**Selecting from crystals of space group P2/m by volume per atom**

The search covers 11 crystals of space group P2/m and seeks a volume per atom of 13.0 Å³, within 0.3 Å³, using revTPSS in VASP 6.6.1 for one candidate after another.

The table below gives the known mean atomic mass for all candidates.

| candidate | mean atomic mass (u) |
|---|---|
| AlCu2Pt | 87.3 |
| Ni3Pt | 92.8 |
| TiSi3O8 | 21.7 |
| W3Mo | 161.9 |
| NbW3 | 161.1 |
| RuW3 | 163.1 |
| Pb4TeSeS2 | 137.4 |
| SiGe3O8 | 31.2 |
| AlNiCu2 | 53.2 |
| NbWMo2 | 117.2 |
| TaW3 | 183.1 |

Earlier results for crystals of space group P2/m show that those with a higher mean atomic mass mostly have a larger volume per atom. This guides the choice of candidates. The first result, for RuW3, is 15.3 Å³. Too high. A candidate with a lower mean atomic mass follows, namely NbWMo2 at 117.2 u, and yields 16.0 Å³. The step to NbWMo2 goes the wrong way despite the rule of thumb. The mean atomic mass guides the search only roughly. Since the value lies above the target, the search picks AlCu2Pt, whose mean atomic mass of 87.3 u is lower. It gives 13.0 Å³. This matches the target of 13.0 Å³, and the search ends after three runs.